Tuning the minimum direct gap of AlInCu2O4 (P-3m1) by pressure

The aim is to find the pressure that brings the minimum direct gap of AlInCu2O4 (P-3m1) to 1.22 eV, to within 0.01 eV. Calculations use vdW-DF-C09 in SIESTA. Prior to these calculations, each structure was relaxed using PBE. Only the settings 0, 1.5, 3 and 4.5 GPa are available for runs.

The first run, at 0 GPa, gives 1.16 eV. Since the opening run used a limiting setting and its value was too low, only one side is left to try. Running 3 GPa next gives 1.22 eV. This lies within the tolerance of the target, so the search ends after two runs.